The task is to find the biaxial strain in the (110) plane at which CaF2 (fluorite) has a strain normal to the plane of −1.5 %, within 0.3 %, using MACE-MPA-0 in MACE. Calculations are available only at -3, -1.5, +1.5 and +3 %.

A first run at −1.5 % yields 1.4 %. +3 % comes next and gives −2.5 %. It was chosen because the value so far is too high and a crystal that is stretched in a plane usually gets thinner across it. The last two runs, joined by a straight line, point to about +1.8 %. At +1.5 %, the nearest available setting, the value is −1.3 %. The search therefore ends, since the result is within the tolerance.